The aim is to find the pressure at which RbBr (rock salt) has a volume per atom of 31.01 Å³, to within 0.90 Å³. The runs use PBE in the unnamed code. Only the settings -1, 0, 0.3, 0.7, 1.5, 3, 5 and 10 GPa are available, so the search is limited to these values.

The first run, at 0 GPa, gives 43.20 Å³. The value so far is too high. Since pressure lowers the volume per atom, we move to 0.3 GPa, which gives 42.16 Å³. A linear estimate based on the last two runs gives 3.52 GPa. Next is 3 GPa, the closest available setting, with a result of 36.55 Å³. From the last two runs, a linear estimate points to 5.67 GPa. Rounding to the nearest available setting, we run at 5 GPa and obtain 34.15 Å³. Following a straight line through the two latest results, the target should lie near 7.62 GPa. The run at 10 GPa, the nearest setting, gives 30.41 Å³. This meets the target of 31.01 Å³ within the tolerance. The search is complete.